Calculations with HSE06 in VASP are used to find a suitable pressure for Sr2HfTiO6 (P4/mmm). The target is a band gap of 3.42 eV. The tolerance is 0.01 eV. r2SCAN was used for an earlier relaxation of the crystal structures. Runs are possible only at the following settings: 0, 3, 6 and 12 GPa.

Run one uses 3 GPa. It yields 3.28 eV. The result lies below the target. The direction of change is not yet known. The next run, at 0 GPa, gives 3.23 eV. Fitting a straight line to the last two runs gives an estimate of 11.4 GPa. The run is made at 12 GPa, the nearest available setting. The result is 3.42 eV. The target of 3.42 eV is reached within the tolerance. The search stops after three runs.